Using PBEsol in VASP, I went through 10 crystals of space group P2_1/c that contain antimony one at a time to find one with a minimum direct gap of 0.60 eV, allowing 0.05 eV.

The formation energy of each candidate was already known from earlier calculations:

<table>
<tr><th>candidate</th><th>formation energy (eV/atom)</th></tr>
<tr><td>KSb</td><td>-0.416</td></tr>
<tr><td>RuSbS</td><td>-0.531</td></tr>
<tr><td>AgSb2</td><td>0.108</td></tr>
<tr><td>FeSbS</td><td>-0.506</td></tr>
<tr><td>OsSbSe</td><td>-0.219</td></tr>
<tr><td>Sn2Sb2O7</td><td>-1.285</td></tr>
<tr><td>Zn3Sb2O8</td><td>-1.342</td></tr>
<tr><td>OsSbS</td><td>-0.329</td></tr>
<tr><td>BiSbO4</td><td>-1.360</td></tr>
<tr><td>NbSbO4</td><td>-2.205</td></tr>
</table>

In earlier results for crystals of space group P2_1/c that contain antimony, the minimum direct gap was mostly smaller when the formation energy was higher, which I used to pick the next candidate.

1. My first pick was OsSbS, with a result of 1.31 eV.
2. Since the value was too high, I went for AgSb2, with a higher formation energy of 0.108 eV/atom. It came out at 0.54 eV.
3. Since the value was too low, I went for OsSbSe, with a lower formation energy of -0.219 eV/atom. It came out at 1.27 eV.

No untried candidate had a formation energy between -0.219 eV/atom and 0.108 eV/atom, which is where the results and the search rule placed the crystal we were after. I closed the search at that point. The closest value came from AgSb2, at 0.54 eV.